Calculations with WC in FLEUR were used to find the pressure that brought the Fermi velocity of Ca2N (R-3m) to 4.433 ×10⁵ m/s, within 0.010 ×10⁵ m/s. The crystal structures had been relaxed with PBEsol before these calculations. Settings available for the runs: 0, 1, 2 and 3 GPa. Nothing in between could be run.

First run at 0 GPa: 4.608 ×10⁵ m/s. The result of the first run, made at an end of the range of settings, was too high. That left only the settings on one side. 1 GPa was tried next and gave 4.515 ×10⁵ m/s.

From a straight line through the last two points, the target lay at about 1.9 GPa. At 2 GPa, the nearest available setting, the result was 4.429 ×10⁵ m/s. This result was close enough to the target of 4.433 ×10⁵ m/s, within the tolerance, and the search was finished.